We want the strain along [0001] under uniaxial stress that brings the volume per atom of GaCuO2 (R-3m) to 10.870 Å³. A deviation of up to 0.005 Å³ is accepted. The runs use PBEsol, in the unnamed plane-wave code. Bear in mind that the runs are limited to -0.8, 0, +0.8 and +1.6 %.

A first calculation at 0 % gives 10.895 Å³. So far the value is too high. Since stretching a crystal usually gives it more volume, the search moves to -0.8 %. The result is 10.867 Å³. This is within the tolerance, so the search ends. If the runs are interpolated, exactly 10.870 Å³ falls at about -0.714 %.